This search looked for a maximum zone-centre phonon frequency without LO shift of 244 cm⁻¹, within 20 cm⁻¹, among 9 crystals of three elements. The maximum zone-centre phonon frequency without LO shift was computed candidate by candidate with PBEsol in VASP. The volume per atom of each candidate was known from earlier calculations and is listed below.

```
candidate  structure  volume per atom (Å³)
MnRuP2        P2_1/m                12.034
MnFeCo          I4mm                10.914
TaBO4       I4_1/amd                 8.855
ZrTaSi2       P4/mmm                17.689
YAlN2            R3m                14.051
MgZnO2        P6_3mc                11.869
ZnSiO3           R32                 8.913
Ga3InAs4       P-43m                23.992
AlCu2Au        F-43m                13.565
```

Among crystals of three elements, a larger volume per atom had mostly gone with a lower maximum zone-centre phonon frequency without LO shift in earlier results. The search used this as a guide, within crystals of three elements only.

The first candidate was ZrTaSi2, with a calculated maximum zone-centre phonon frequency without LO shift of 412 cm⁻¹.

Since the value exceeded the target, Ga3InAs4 was chosen for its larger volume per atom of 23.992 Å³. Its result was 248 cm⁻¹.

The match was found here, after two runs.